At which share of As replaced by Sb does the volume per atom of GaAs (zinc blende) come to 25.027 Å³, within 0.300 Å³? This is determined from PBEsol calculations carried out in VASP. Only the settings 0, 25, 50, 75 and 100 % are accessible to the calculations.

The search begins at 25 %, where the value is 24.119 Å³.

This is below the target. To establish which way the value changes, a second run is made at 50 %, with the result 25.562 Å³.

Neither 25 % nor 50 % gives a result within the tolerance, although they are neighbouring settings and the target, 25.027 Å³, lies between their results. The closest result is 25.562 Å³, for 50 %. A linear estimate places the target at about 41 %.